**Finding the biaxial strain in the (001) plane that gives CaSi (Cmcm) the wanted minimum optical phonon frequency**

Using PET-OMAD-S in UPET, we search for the biaxial strain in the (001) plane that gives CaSi (Cmcm) a minimum optical phonon frequency of 148.61 cm⁻¹, within 0.80 cm⁻¹. Only the settings -0.8, 0, +0.8 and +1.6 % were available for the calculations.

We start at 0 %, which gives 164.04 cm⁻¹.

This is too high, but a single point does not show the direction, so we make a second run at +1.6 %. The result is 148.91 cm⁻¹. With this result inside the tolerance, we can stop the search.